Here we search for a longitudinal speed of sound of 3.61 km/s, within 0.09 km/s, among 9 crystals of two elements. Candidates are calculated one at a time with GFN1-xTB in tblite.

We start from the volume per atom of each candidate, which earlier calculations provide. The values are collected below.

```
candidate,structure,volume per atom (Å³)
Ge7Pb,Pmm2,26.132
Si5Sn,P2/m,23.346
GeC7,P-43m,7.133
SiGe2,P3m1,23.468
RuO2,Pa-3,9.716
Si2Sn,P3m1,25.187
CrW7,C2/m,16.490
TaW7,P2/m,16.732
GeSn,P3m1,28.516
```

For crystals of two elements, a larger volume per atom mostly goes with a lower longitudinal speed of sound, according to earlier results. This helps us decide which candidate to try. For SiGe2, our first candidate, the calculation gives 5.48 km/s. We need a lower result, which points to a larger volume per atom. GeSn, with 28.516 Å³, gives 3.67 km/s. That meets the target of 3.61 km/s within the tolerance, so this is the crystal we wanted.